Target uniaxial stress of Hf2GeSnO8 (Immm) by varying the strain along [100] under uniaxial stress

At which strain along [100] under uniaxial stress does the uniaxial stress of Hf2GeSnO8 (Immm) reach 5.97 GPa, within 0.70 GPa? Calculations with SevenNet-l3i5+D3(BJ) in SevenNet answer this. The calculations are limited to -2.4, -1.2, +1.2 and +2.4 %.

At −2.4 %, the starting value is −8.25 GPa.

So far the result is too low, and more stretching needs more tensile stress. The search therefore moves to −1.2 %, with −4.01 GPa.

A straight line through the last two runs reaches the target near +1.6 %. The nearest available setting, +1.2 %, gives 3.79 GPa.

A linear estimate from the last two runs puts the target at about +1.9 %, so we run the closest setting, +2.4 %, and get 7.36 GPa.

Between the neighbouring settings +1.2 % and +2.4 % the result passes 5.97 GPa, but neither lies within tolerance. The best available is +2.4 %, giving 7.36 GPa. A linear estimate places the target at about +1.9 %.